Task: find the share of S replaced by Se at which the mean nearest-neighbour distance of CdS (zinc blende) reaches 2.5473 Å, within 0.0060 Å. Calculations use PBEsol in VASP 6.6.1. Runs are possible at 0, 25, 50, 75 and 100 % only.

The first run is at 50 %. It gives 2.5606 Å.

Above target. We try 100 % to learn which way to move. It gives 2.6370 Å.

The last step went the wrong way. Next is 0 %, on the other side. It gives 2.5256 Å.

By a straight line through the last two results, the target lies at about 19 %. Closest setting: 25 %. It gives 2.5434 Å.

The target was 2.5473 Å. This result is within the tolerance, so the search stops.